# Solution: tuning the volume per atom of LaP (rock salt) through the share of P replaced by Sb

I search for the share of P replaced by Sb at which the volume per atom of LaP (rock salt) comes to 33.4 Å³, accepting a deviation of 0.3 Å³. Each run is a PBEsol calculation in VASP. For the calculations, I am limited to 0, 25, 50, 75 and 100 %.

A first run at 25 % yields 28.5 Å³. Too low. I need a second run to see which way to move, and at 75 % I obtain 31.9 Å³. A straight line through the last two runs reaches the target at about 97 %. The nearest available setting is 100 %, which gives 33.5 Å³. That is close enough to the target of 33.4 Å³, and I stop.

Here is the full list of runs, kept in the order I ran them.

| share replaced (%) | volume per atom (Å³) |
|---|---|
| 25 | 28.5 |
| 75 | 31.9 |
| 100 | 33.5 |